Using rev-vdW-DF2 in VASP, I searched for the pressure that gives BN (P6_3/mmc) a lattice parameter c of 6.3899 Å, within 0.0200 Å. My calculations cover 0, 1, 2 and 4 GPa and nothing else.

The run at 0 GPa comes first and gives 6.5476 Å.
So far the result is too high, and pressure usually shortens the lattice parameters. I therefore tried 1 GPa next and got 6.3902 Å.
With this, the search is done. The result is within the tolerance, and it took two runs.